This page tracks a search: what biaxial strain in the (001) plane brings the strain normal to the plane of Be2C (antifluorite) to 0.14 %, to within 0.01 %? The calculations use PET-OMat-S in UPET 0.3.1. Only -3, -1.5, +1.5 and +3 % are available as settings for the runs.

Starting at +3 %, we obtain -0.22 %. The current value is too low. Physics tells us that a crystal that is stretched in a plane usually gets thinner across it. On that basis we pick +1.5 % next and get -0.18 %. The direction is right but the step falls short. A run at -3 % gives 0.17 %. We take -1.5 % next, as the target lies between the values at -3 % and +1.5 %. This run gives 0.14 %. That is close enough to the target of 0.14 %, and the search ends.